**Strain along [111] under uniaxial stress and the effective electron mass of Cs2PdF6 (Fm-3m)**

The target is an effective electron mass of 3.32 mₑ for Cs2PdF6 (Fm-3m), within 0.01 mₑ. To find the strain along [111] under uniaxial stress that gives it, runs with r2SCAN in VASP were made. At present, runs can be set up at -2, -1, 0, +1 and +2 % only.

At -2 %, the first run gives 3.23 mₑ. Because the opening run already used the outermost setting and came out too low, the search could move in one direction only. The next run used 0 %, with the result 3.27 mₑ. According to a straight line through the last two runs, about +2.5 % should meet the target. The run at +2 %, the closest setting, gives 3.32 mₑ. The target of 3.32 mₑ is met within the tolerance, and no further runs are needed.

In the table that follows, each run is given in the order in which it was performed.

| strain (%) | electron mass (mₑ) |
|---|---|
| -2 | 3.23 |
| 0 | 3.27 |
| 2 | 3.32 |